Which of 10 crystals that contain magnesium has a formation energy of -1.52 eV/atom, within 0.06 eV/atom? We calculate the formation energy for one candidate at a time with PBEsol in VASP 6.6.1. Earlier calculations provide the following values of the volume per atom for the candidates.

```
candidate	structure	volume per atom (Å³)
MgZnCd2O4	R3m	13.950
Li4MgGeO4	C2/m	9.295
MgAuPt4	P-6	15.436
NaMgHI2	P2/m	25.609
MgZnSi2S6	P1	21.311
MgHg3O4	P-4m2	15.970
MgSnO2	R-3m	12.499
LaLuMgSe4	I4mm	24.733
Mg4CuAs3	P-6m2	21.044
Lu2Mg3Sc	P-3m1	24.132
```

Among crystals that contain magnesium, a larger volume per atom mostly goes with a higher formation energy, according to earlier results. The search uses this to choose among the candidates.

First, we calculate MgSnO2 and obtain -1.73 eV/atom.

To bring the result up toward the target, we choose a larger volume per atom: MgZnCd2O4 with 13.950 Å³, giving -1.51 eV/atom.

This meets the target of -1.52 eV/atom, and the search stops after two runs.